The in-plane stress of SiSnC2 (P3m1) should reach 3.98 GPa, within 0.60 GPa. The biaxial strain in the (0001) plane needed for this is found from PET-OMat-S calculations in UPET 0.3.1. Calculations are available only at the following settings: -1.6, -0.8, +0.8 and +1.6 %.

The search begins at -0.8 %, with a result of -3.17 GPa.
It is known that more stretching needs more tensile stress. As the value is too low, the search moves to +1.6 % and obtains 5.81 GPa.
Drawing a straight line through the last two results puts the target near +1.11 %. At +0.8 %, the nearest setting, the value is 2.99 GPa.
Neither +0.8 % nor +1.6 % gives a result within the tolerance, although the target of 3.98 GPa lies between their results and no setting exists between them. The closer of the two is +0.8 %, with 2.99 GPa. Linear interpolation puts the target near +1.08 %.